The biaxial strain in the (001) plane at which the minimum direct gap of NiF2 (rutile) attains 1.413 eV, to within 0.004 eV, is to be determined. For this purpose, calculations are carried out with PBE using GPAW. The crystal structures had been relaxed beforehand with PBEsol. The settings open to calculation are restricted to -1.6, -0.8, 0, +0.8 and +1.6 %.

The search is begun at 0 %, where 1.393 eV is obtained. This value is too low. Since a single run does not show in which direction to proceed, a second run is made at -1.6 %. It gives 1.433 eV. A straight line through the last two runs reaches the target at about -0.80 %. The nearest available setting is -0.8 %, which gives 1.413 eV. This is within the tolerance, and the search ends.